# Screening films with (001) faces for electron affinity

Problem: find one of 10 films with (001) faces with an electron affinity of 1.6 eV, allowing 0.1 eV. Calculations use r2SCAN in VASP 6.6.1, one candidate at a time. The geometries used here come from an earlier relaxation with PBEsol. From earlier calculations, the candidates have the following band gap:

```
candidate,crystal structure,film,band gap (eV)
RuSe2(001),Pa-3,8.9 Å,0.77
NaBr(001),rock salt,14.8 Å,5.09
YbTe(001),–,"12 Å, Yb at the surface",1.75
MgF2(001),rutile,4.6 Å,6.52
In2O3(001),C2/c,5.3 Å,1.99
AlN(001),rock salt,6.1 Å,3.70
SnTe2(001),Pa-3,7.5 Å,0.72
PbTe(001),rock salt,9.7 Å,1.01
TiO2(001),rutile,7.4 Å,1.93
NbInO4(001),P2/c,5.1 Å,3.16
```

In earlier results for films with (001) faces, crystals with a larger band gap mostly have a smaller electron affinity. This rule, which applies to films with (001) faces, directs the search.

1. Start with YbTe(001). The result is 3.2 eV.
2. The value exceeds the target, so the choice moves to a larger band gap. NbInO4(001) (3.16 eV) gives 4.1 eV.
3. The result for NbInO4(001) moved away from the target, against the rule of thumb. The band gap is therefore not the only factor. The search continues. Since the value was too high, the next candidate needed a larger band gap. MgF2(001), at 6.52 eV, was run and gave 1.4 eV.
4. The result is below target, so a smaller band gap is called for. NaBr(001) has 5.09 eV and comes out at 1.6 eV.

The search therefore ends with this crystal.